Which pressure gives WSeS (P-6m2) a volume per atom of 18.29 Å³? We accept results within 0.07 Å³. The calculations use the unnamed code with r2SCAN+rVV10+SOC. Only a fixed set of settings can be used. These are 0, 1.5, 3 and 4.5 GPa.

The first setting is 0 GPa. It gives 19.35 Å³. So far the result is too high. Because pressure lowers the volume per atom, the next setting is 3 GPa. It gives 18.33 Å³. It is within the tolerance. So two runs were enough to reach the target.